The aim here is to find the share of Sb replaced by Hg at which the lattice parameter c of Sb2TeSeS (P2/m) reaches 9.3277 Å, within 0.0100 Å. The calculations use PET-OMAD-S+D3(BJ) in UPET 0.3.1. The settings available for the runs were 0, 6.25, 12.5 and 25 %, and no others.

Our first run is at 0 %, and it comes out at 9.5307 Å. With the first run at an extreme setting and its value too high, every remaining setting lies on one side of it. Of these, we take 12.5 % next, and it gives 9.4753 Å. The step helped but fell short, so we push on to 25 %. The result is 9.3270 Å. With this result inside the tolerance, we can stop the search. Between the runs, an interpolation gives about 24.94 % for exactly 9.3277 Å.